On the biaxial strain in its plane required for a given mean nearest-neighbour distance of ZrHfTe2Se2 (single layer)

I searched for the biaxial strain in its plane that gives ZrHfTe2Se2 (single layer) a mean nearest-neighbour distance of 2.7394 Å, accepting a deviation of 0.0008 Å. All runs used WC with SIESTA 5.4.2. Calculations can only be run at the following settings: -0.8, 0, +0.8 and +1.6 %.

At +1.6 %, the calculation gives 2.7451 Å. At this point the result is too high. It is known that stretching a crystal usually moves its atoms apart, so the search moves to 0 %. This gives 2.7338 Å.

Linearly, the target would be reached at about +0.79 %. The nearest setting available is +0.8 %, and it yields 2.7390 Å. That is close enough to the target of 2.7394 Å, and the search concludes after three runs.